### Finding the share of Mg replaced by Zn at which MgO (rock salt) has the desired Young's modulus

At what share of Mg replaced by Zn does the Young's modulus of MgO (rock salt) reach 245.9 GPa, within 6.0 GPa? This is determined by calculations with PBEsol in VASP 6.6.1. The runs are restricted to the settings 0, 25, 50, 75 and 100 %. Intermediate values cannot be computed.

The initial run at 0 % gives a value of 303.0 GPa.

The first value, obtained at the extreme setting, exceeds the target. Only one side is left open, and the next run, with 50 %, gives 244.2 GPa.

With 244.2 GPa at 50 %, the target of 245.9 GPa is met after two runs.